### A search among crystals that contain antimony for a chosen maximum atomic spin moment

Among 11 crystals that contain antimony, I wanted to find one with a maximum atomic spin moment of 2.923 μB, allowing 0.100 μB. Rather than calculating all of them, I computed the maximum atomic spin moment with LDA in SIESTA for one candidate after another.

For each candidate I already have the volume per atom from previous calculations, which the following table lists.

| candidate | structure | volume per atom (Å³) |
|---|---|---|
| HfCrSb2 | P-3m1 | 21.16 |
| Ca2VSbO6 | I4/m | 11.51 |
| CrSb | NiAs type | 19.00 |
| Mn2CoSb | F-43m | 12.60 |
| CoIrSb2O6 | P4mm | 11.44 |
| MnNiSb | half-Heusler | 15.97 |
| CrSbO3 | R3c | 11.13 |
| BaMnSb2 | I4/mmm | 27.98 |
| Mn2FeSb | F-43m | 12.52 |
| MnPtSb | half-Heusler | 19.04 |
| Cr2SbTe2 | P6_3/mmc | 22.50 |

My choice is guided by earlier results for crystals that contain antimony, in which those with a larger volume per atom mostly also show a larger maximum atomic spin moment. The search starts with Ca2VSbO6. Its maximum atomic spin moment is 1.296 μB. As the value is too low, I went on to HfCrSb2, whose volume per atom of 21.16 Å³ is larger. The calculation gives 2.856 μB. This is the crystal I was looking for, so the search ends here, after two runs.